A target volume per atom for NaLi2Sb (Heusler) and the pressure that yields it

Which pressure gives NaLi2Sb (Heusler) a volume per atom of 16.540 Å³? A result within 0.200 Å³ counts as a hit. Runs are made with PBEsol in CP2K. Settings in between cannot be run. The allowed settings are 0, 2.5, 5 and 7.5 GPa.

A first run at 0 GPa gives 19.819 Å³.

So far the result is too high. Since pressure lowers the volume per atom, we move to 5 GPa. The result is 17.399 Å³.

A linear estimate from the last two runs points to about 6.8 GPa. We take the nearest setting, 7.5 GPa. The result is 16.594 Å³.

The tolerance is met. The search took three runs in total.